The aim is to find the biaxial strain in the (001) plane at which the volume per atom of PdP2 (C2/c) reaches 16.230 Å³, within 0.010 Å³. Calculations with LDA in SIESTA are used to answer this. Runs can be carried out at 0, +0.5, +1 and +1.5 %, and at no other settings.

A first calculation is made at 0 % and gives 16.141 Å³.

As the result is too low and stretching a crystal usually gives it more volume, the search moves to +0.5 %. That run gives 16.225 Å³. With this value inside the tolerance, no further runs are needed.